## Adjusting biaxial strain in the (001) plane to reach a given mean nearest-neighbour distance in YNiBi (half-Heusler)

For YNiBi (half-Heusler), the biaxial strain in the (001) plane giving a mean nearest-neighbour distance of 2.810 Å, within 0.004 Å, is located through PBEsol calculations in VASP. The answer must come from runs at -3, -1.5, 0, +1.5 and +3 %, since these are the only settings that can be computed.

The search begins at 0 %, with a result of 2.767 Å. Stretching a crystal usually moves its atoms apart. As the value is too low, +3 % is the next setting to try. It gives 2.811 Å. The result lies within the tolerance, and no further runs are needed. Exactly 2.810 Å corresponds to roughly +2.93 %, by interpolation between the runs.